# Finding the thickness of a film with (110) faces at which GaAs (zinc blende) reaches a target surface energy

For GaAs (zinc blende), we look for the thickness of a film with (110) faces that gives a surface energy of 0.721 J/m² within 0.001 J/m². Each run is a calculation with r2SCAN in GPAW. The setup permits calculations at 4, 8, 12.1 and 16.1 Å, and no other values can be chosen.

The run at 8 Å serves as a starting point and gives 0.708 J/m².

Too low so far. To find out which way the value moves, we try 4 Å and obtain 0.570 J/m².

The value has moved the wrong way. Going to the other side, the run at 16.1 Å gives 0.721 J/m².

This result lies within the tolerance of the target, and the search ends here.

The following table records each of the preceding runs, arranged in the order in which they were made.

| thickness (Å) | surface energy (J/m²) |
|---|---|
| 8 | 0.708 |
| 4 | 0.570 |
| 16.1 | 0.721 |